**Finding the right biaxial strain in the (001) plane for a chosen volume per atom in Rb2InAgCl6 (Fm-3m)**

We look for the biaxial strain in the (001) plane that gives Rb2InAgCl6 (Fm-3m) a volume per atom of 27.83 Å³, within 0.02 Å³. Each run is an r2SCAN calculation in VASP. Runs were possible at a fixed set of settings only. These were -1.5, -1, -0.5 and 0 %.

The search begins at 0 %, with a result of 28.17 Å³. It is known that stretching a crystal usually gives it more volume. With the value too high, the search turns to -0.5 %. The result there is 28.01 Å³. A straight line through the last two runs hits the target at about -1.06 %. The nearest available setting is -1 %. It gives 27.84 Å³. The target is reached, and the search ends after three runs.